Calculations with SevenNet-0, run in SevenNet, are used to find the pressure that brings the volume per atom of MoSiC2 (P-4m2) to 11.179 Å³, allowing 0.020 Å³ either way. The calculations can only be run at a fixed set of settings, however: 0, 2.5, 5 and 7.5 GPa.

The first run, at 2.5 GPa, gives 11.458 Å³. Because pressure lowers the volume per atom, a value that is too high points towards 7.5 GPa. Running that setting yields 11.193 Å³. This falls within the tolerance of the target, and the search ends after two runs.